# The mean nearest-neighbour distance of In3AsP2 (Cm) as a function of share of In replaced by Al

This section determines the share of In replaced by Al at which In3AsP2 (Cm) attains a mean nearest-neighbour distance of 2.40 Å, within 0.01 Å, using PBEsol calculations carried out in VASP 6.6.1. Calculations are available at 0, 33.3, 50, 83.3 and 100 % and at no other settings.

We begin at 100 %, where the calculation yields 2.38 Å. The first run was placed at one end of the range of settings, and its result came out too low. Only settings on one side are left to try, so the search moves to 50 %, which gives 2.43 Å. The linear estimate from the last two runs is about 80 %, and the nearest available setting, 83.3 %, yields 2.40 Å. This lies within the tolerance of the target, and the search ends after three runs.